## Looking through crystals of two elements for the right electronic permittivity

Which of these 12 crystals of two elements has an electronic permittivity of 2.5, within 0.1? I calculated the electronic permittivity one candidate at a time with PBE+D3(BJ)-ATM in the unnamed code.

From earlier calculations, the band gap of each candidate is already known:

```json
[
  {"candidate": "SiO2 (P3_121)", "band gap (eV)": 5.82},
  {"candidate": "As2O3 (P-3m1)", "band gap (eV)": 0.82},
  {"candidate": "GeO2 (rutile)", "band gap (eV)": 1.38},
  {"candidate": "BN (wurtzite)", "band gap (eV)": 5.20},
  {"candidate": "Y2O3 (P-3m1)", "band gap (eV)": 4.20},
  {"candidate": "TiO2 (P4_2/mnm)", "band gap (eV)": 1.87},
  {"candidate": "AlN (P6_3/mmc)", "band gap (eV)": 3.42},
  {"candidate": "GaN (P6_3/mmc)", "band gap (eV)": 1.34},
  {"candidate": "AlN (wurtzite)", "band gap (eV)": 4.19},
  {"candidate": "GaN (zinc blende)", "band gap (eV)": 1.65},
  {"candidate": "La2O3 (P-3m1)", "band gap (eV)": 3.85},
  {"candidate": "GaN (wurtzite)", "band gap (eV)": 1.83}
]
```

Guide for the choice: in earlier results for crystals of two elements, those with a larger band gap mostly have a lower electronic permittivity.

First candidate: GaN (zinc blende). Its electronic permittivity comes out at 6.0.

Too high. Going to a larger band gap, I picked AlN (wurtzite) (4.19 eV), which gives 4.5.

The result is above the target, so the next candidate should have a larger band gap. SiO2 has 5.82 eV and comes out at 2.5.

This crystal fits the target of 2.5. The search ends here.